# Search over pressure for a given volume per atom of ZnGa2Ni (P-3m1)

This search determines the pressure that gives ZnGa2Ni (P-3m1) a volume per atom of 15.73 Å³ within 0.07 Å³. Each run is a PET-MAD-S 1.6 calculation in UPET. Only the following settings can be computed: 0, 2, 4 and 6 GPa.

The search begins at 0 GPa, which gives 16.28 Å³. The value so far is too high. Since pressure lowers the volume per atom, the next setting is 4 GPa, which gives 15.27 Å³. A linear estimate based on the last two runs gives roughly 2.2 GPa. The next run uses 2 GPa, nearest to that, and yields 15.70 Å³. This run is within the tolerance. No further settings are tried.